The aim is the biaxial strain in the (0001) plane giving WSeS (P-3m1) a minimum direct gap of 1.73 eV, within 0.03 eV, found by PBE+D3(BJ) calculations in VASP. Values exist only at -1.5, 0, +1.5 and +3 %, with no intermediate settings.

The search starts at +1.5 %, with 1.53 eV.

As the value is too low and the trend unknown, a second run at 0 % yields 1.71 eV.

As this lies within the tolerance, no further runs are needed. The search took two runs.